Here the task is to find, among 12 crystals of 5 elements, a crystal whose formation energy is −1.69 eV/atom, with a tolerance of 0.09 eV/atom. Each candidate is calculated separately with PBE, running GPAW 26.7.0. Each candidate comes with a known mean atomic mass, given in this table.

| candidate | mean atomic mass (u) |
|---|---|
| Ba3Zn3As2TeO14 (P321) | 48.24 |
| Sr2Ca2AsPBr2 (I4/mmm) | 65.14 |
| ZrHfTiWSi8 (P2) | 60.51 |
| LuYIr6BC3 (P-6m2) | 122.00 |
| Al2Ga2InSb2As3 (Cm) | 77.65 |
| Sc2BiSbTe4Se2 (Pm) | 108.90 |
| Al2In2CdHgO8 (Pm) | 51.76 |
| ScInSiGeO7 (P1) | 33.86 |
| YScTaNbO8 (C2) | 44.64 |
| In6Sb2As2PN (P1) | 93.94 |
| ZnCu4HgSi2Se8 (C2) | 75.51 |
| Cs2SnPbI3Cl3 (Pmmm) | 107.88 |

For crystals of 5 elements, I know from earlier results that the formation energy mostly rises with the mean atomic mass. Where I need a higher formation energy, I pick a candidate whose mean atomic mass is higher.

For ZnCu4HgSi2Se8, the first candidate, I find −0.34 eV/atom. Since the value lies above the target, I choose a crystal with a lower mean atomic mass. This is ScInSiGeO7 (33.86 u), which gives −2.34 eV/atom. From a linear estimate based on the last two results, the target should lie near a mean atomic mass of 47.40 u. The closest remaining candidate is Ba3Zn3As2TeO14 (48.24 u). It gives −1.84 eV/atom. A linear estimate from the last two runs gives a mean atomic mass of about 52.55 u. The closest candidate still available is Al2In2CdHgO8, at 51.76 u, and it comes out at −1.72 eV/atom. This is near enough to −1.69 eV/atom, and I take this crystal as the one sought.